### Search of crystals of space group R3m that contain tin by formation energy

Which of 12 crystals of space group R3m that contain tin has a formation energy of −0.1699 eV/atom, within 0.0300 eV/atom? The formation energy is calculated for one candidate at a time, with PET-OMat-S in UPET 0.3.1. We already have the mean nearest-neighbour distance of each candidate from earlier calculations. They are listed below.

| candidate | mean nearest-neighbour distance (Å) |
|---|---|
| SnPbSeS | 2.970 |
| Ni3PtSn4 | 2.656 |
| GdYPt2Sn2 | 2.879 |
| MnCu4Sn | 2.607 |
| NiCu4AgSn2 | 2.609 |
| Cu4AgPdSn2 | 2.704 |
| Si2Ge3Sn5 | 2.610 |
| Sn4Te3S5 | 2.703 |
| Si3Sn2 | 2.540 |
| ZnSnAs2 | 2.545 |
| SiSn2Pb | 2.716 |
| MgSnAs2 | 2.616 |

Earlier results for crystals of space group R3m that contain tin show that a larger mean nearest-neighbour distance mostly goes with a lower formation energy. We use this to choose.

The calculation for Si3Sn2 comes first. It gives a formation energy of 0.1622 eV/atom. The value is too high. A larger mean nearest-neighbour distance should help, so we try Ni3PtSn4 (2.656 Å). It gives −0.1610 eV/atom. So this is the crystal we wanted. It meets −0.1699 eV/atom.